For K4PbI6 (Pbam), which strain along [001] under uniaxial stress gives a minimum direct gap of 3.844 eV within 0.005 eV? Calculations with HSE06@PBE in GPAW answer this. Before these calculations, the structures were relaxed with PBEsol. Results can be obtained only for 0, +1, +2 and +3 %.

At 0 %, the first calculation gives 3.878 eV. Run one was made at an extreme setting and came out too high. That leaves settings on one side only. +2 % is next, with a result of 3.815 eV.

A straight line through the last two runs reaches the target at about +1.1 %. The nearest available setting is +1 %. It gives 3.846 eV. The result is close enough to 3.844 eV. The search ends here, after three runs.